The task is to find the pressure at which TiMoCN (R3m) has a mean nearest-neighbour distance of 2.105 Å, within 0.001 Å. Each trial is an r2SCAN calculation in VASP. We are restricted to the settings 0, 3, 6 and 9 GPa, since runs are possible at these and at no others.

At 6 GPa the calculation gives 2.111 Å. As the current value is too high and pressure usually brings the atoms closer together, the search moves to 9 GPa. This gives 2.105 Å. This lies within the tolerance, so we are finished after two runs.